**Adjusting biaxial strain in the (001) plane to reach a target density in Si5GeC4 (I-4)**

The aim is to find the biaxial strain in the (001) plane that brings the density of Si5GeC4 (I-4) to 3.593 g/cm³, to within 0.005 g/cm³. Each run is a calculation with PBE in the unnamed plane-wave code. Calculations are available only at -1, -0.5, 0, +0.5 and +1 %.

The calculation at +1 %, the first in the series, gives 3.499 g/cm³. So far the value is too low. It is known that stretching a crystal usually lowers its density, and this points to +0.5 % as the next setting. The calculation there gives 3.522 g/cm³. On a straight line through the last two runs, the target falls at roughly -1.04 %. The next run is therefore at -1 %, which gives 3.594 g/cm³. The result is within the tolerance, and with that the search is complete after three runs.